At which biaxial strain in the (001) plane does the density of CuPb2TeO6 (I4/m) reach 8.739 g/cm³, within 0.006 g/cm³? We answer this with calculations using SevenNet-l3i5 in SevenNet 0.13.0. Runs are available at -1, 0, +1 and +2 % and at no other settings.

The first run, at 0 %, gives 8.796 g/cm³. Our current value is too high. Because stretching a crystal usually lowers its density, the next run uses +1 %, and the result is 8.752 g/cm³. We moved in the right direction, just not far enough. At +2 % we get 8.724 g/cm³. The search ends without a match. The settings +1 % and +2 % sit next to each other, and the target of 8.739 g/cm³ falls between their results, yet both miss the tolerance. Of the two, +1 % comes closest with 8.752 g/cm³. If we draw a straight line between the two results, it meets the target at roughly +1.5 %.